The question is which of 12 crystals that contain copper has a mean nearest-neighbour distance of 2.5920 Å, within 0.0200 Å. We calculate the mean nearest-neighbour distance with MACE-MPA-0 in MACE, one candidate at a time.

The mean atomic mass is already known for each candidate and is listed in the table below.

| candidate | mean atomic mass (u) |
|---|---|
| InCu2Au2Sn (I4mm) | 125.76 |
| TiTaCu2 (Heusler) | 88.98 |
| Al2NiCu (P4/mmm) | 44.05 |
| AlCu (Cmmm) | 45.26 |
| Al5Ni3CuRu (P4mm) | 47.56 |
| RbLaCuO3 (Imm2) | 55.99 |
| Cu2Pt3 (P-3m1) | 142.47 |
| Cu2SeS (P3m1) | 59.53 |
| Na3CuI4 (P-43m) | 80.01 |
| Al2CuPt (P2/m) | 78.15 |
| CuAg3I4 (P-43m) | 111.84 |
| In2CuAgTe2Se2 (C2) | 101.77 |

For crystals that contain copper, previous results suggest that the mean atomic mass and the mean nearest-neighbour distance tend to rise together: a higher mean atomic mass mostly means a larger mean nearest-neighbour distance. The search makes use of this.

The first candidate is TiTaCu2, and its mean nearest-neighbour distance comes out as 2.6667 Å. The target lies lower, so we went to a crystal with a lower mean atomic mass: Al2CuPt, at 78.15 u, which gives 2.6106 Å. With this value inside the tolerance, the search is complete and this crystal is the answer.